**Finding the share of Ta replaced by Zr that gives TaC (rock salt) the wanted volume per atom**

For TaC (rock salt), we search for the share of Ta replaced by Zr that gives a volume per atom of 11.129 Å³ within 0.070 Å³, calculating each setting with PET-OMAD-S in UPET 0.3.1. Keep in mind that calculations are available only at 0, 25, 50, 75 and 100 %, so the answer has to be one of these settings.

A first run at 100 % gives 12.719 Å³.

Result of the first run, at an extreme setting: too high. Settings on one side are therefore excluded, and 75 % is run next. It gives 12.168 Å³.

The linear estimate through the last two runs is about 28 %. At 25 %, the nearest setting available, the result is 11.291 Å³.

We moved in the right direction but fell short, so the next run is at 0 %, further on. It gives 10.941 Å³.

The search ends without a match. The neighbouring settings 0 % and 25 % give results on either side of 11.129 Å³, and both fall outside the tolerance. Of the two, 25 % comes closest, at 11.291 Å³. Interpolating linearly between them puts the target at about 13 %.